This search uses PBEsol in VASP to find the biaxial strain in the (001) plane at which Y2Sc2AlInN6 (P2/m) reaches a volume per atom of 11.60 Å³ within 0.04 Å³. The available settings are -4.5, -3, -1.5 and 0 %. Any answer therefore has to be one of these values.

A first run at 0 % returns 12.12 Å³. The result so far is too high. Since stretching a crystal usually gives it more volume, the next setting should lie on the side that corrects this, so we ran -3 %, which gave 11.58 Å³. This meets the target: at -3 %, the value is 11.58 Å³. The search took two runs. If we interpolate between the runs, the setting for exactly 11.60 Å³ comes out at about -2.89 %.